Search of crystals that contain gallium for a given elastic constant C44

This search looks for a crystal among 10 crystals that contain gallium whose elastic constant C44 comes to 75.9 GPa, to within 3.0 GPa. Each is calculated in turn with PET-OMAD-S+D3(BJ) in UPET. For each candidate, formation energy is already known from earlier calculations:

```
candidate      structure  formation energy (eV/atom)
AlGa2In3As6        P-4m2                      −0.196
Ga5In3N8            P3m1                      −0.384
AlGa2As2N          I-4m2                      −0.198
Al4Ga3As6N           R3m                      −0.269
AlGaIn4P6           P3m1                      −0.220
Sc2AlGa2N5           R3m                      −1.269
Ga2InSb3            P3m1                      −0.024
Ga4SbAs2P          P-42m                      −0.214
GaAs         zinc blende                      −0.267
Y2Al3GaN6           P3m1                      −1.272
```

Earlier results for crystals that contain gallium show that a higher formation energy mostly comes with a lower elastic constant C44. This guides the choice of candidate. Run 1, AlGa2In3As6: 38.5 GPa. The result is below target, so Ga5In3N8, with a lower formation energy of −0.384 eV/atom, is next. It gives 57.1 GPa. This lies below the target. A crystal with a lower formation energy is tried next: Sc2AlGa2N5, at −1.269 eV/atom. The result is 142.7 GPa. Search closed without a match. From the results so far and the selection rule, the wanted crystal should have a formation energy between −1.269 eV/atom and −0.384 eV/atom, but none of the untried candidates falls in that range. Closest result: 57.1 GPa for Ga5In3N8.